### Finding the biaxial strain in the (0001) plane that gives GaInAsP (P3m1) the minimum direct gap we want

We want to find the biaxial strain in the (0001) plane at which GaInAsP (P3m1) has a minimum direct gap of 0.346 eV, give or take 0.009 eV. To get there, we run r2SCAN in VASP. We can only run it at -2.4, -1.2, 0, +1.2 and +2.4 %, so those are the settings to pick from.

First try: 0 %, which gives 0.277 eV. The value is below the target, but one run doesn't tell us which way to move. At -2.4 % we get 0.350 eV. That's on target: -2.4 % gives 0.350 eV, and it took two runs in total. Between the runs, exactly 0.346 eV would fall at approximately -2.27 %, by interpolation.